The search concerns 9 films that contain strontium. The aim is to find one with an ionisation energy of 5.4 eV ± 0.1 eV, calculating the candidates one at a time with HSE06@PBE in GPAW. All structures had been relaxed with PBEsol before these calculations.

Earlier calculations give the band gap for every candidate. The values are as follows.

<table>
<tr><th>candidate</th><th>crystal structure</th><th>film</th><th>band gap (eV)</th></tr>
<tr><td>BaSr2O3(10-10)</td><td>P-3m1</td><td>12.8 Å</td><td>1.825</td></tr>
<tr><td>Sr2ZrHfO6(100)</td><td>I4/m</td><td>5.7 Å</td><td>5.094</td></tr>
<tr><td>Sr2CN2Cl2(010)</td><td>C2/m</td><td>6.3 Å</td><td>4.081</td></tr>
<tr><td>BaSrO4(100)</td><td>Pmn2_1</td><td>5.1 Å</td><td>3.869</td></tr>
<tr><td>SrMoSnO6(11-20)</td><td>P312</td><td>5.3 Å</td><td>3.470</td></tr>
<tr><td>SrS(001)</td><td>rock salt</td><td>9.0 Å</td><td>3.607</td></tr>
<tr><td>SrSnS2(110)</td><td>–</td><td>8 Å, Sn at the surface</td><td>1.761</td></tr>
<tr><td>CsSrBr3(001)</td><td>Pnma</td><td>8.1 Å</td><td>5.297</td></tr>
<tr><td>SrCaSi(010)</td><td>Pnma</td><td>9.8 Å</td><td>0.689</td></tr>
</table>

Previous results for films that contain strontium relate the two properties. Those with a larger band gap mostly have a higher ionisation energy, and this directs the choice.

BaSrO4(100) is calculated first and gives an ionisation energy of 4.7 eV.

This is too low, so a crystal with a larger band gap is next: Sr2CN2Cl2(010), with 4.081 eV. It gives 5.4 eV.

The result matches the target of 5.4 eV within the tolerance. This crystal is the one looked for.